Using MACE-MPA-0+D3(BJ) in MACE, I look for the strain along [010] under uniaxial stress at which Ba2SrTi3O9 (Cmmm) reaches a volume per atom of 12.43 Å³, within 0.01 Å³. Runs are available at -3.6, -2.4, -1.2 and 0 % and at no other settings.

My first run is at 0 %. It gives 12.58 Å³. The value so far is too high. Since stretching a crystal usually gives it more volume, I moved to -1.2 %, which gives 12.50 Å³. Drawing a straight line through the last two results puts the target near -2.3 %. At -2.4 %, the nearest setting, I obtain 12.43 Å³. It matches the target of 12.43 Å³ within the tolerance. Search complete.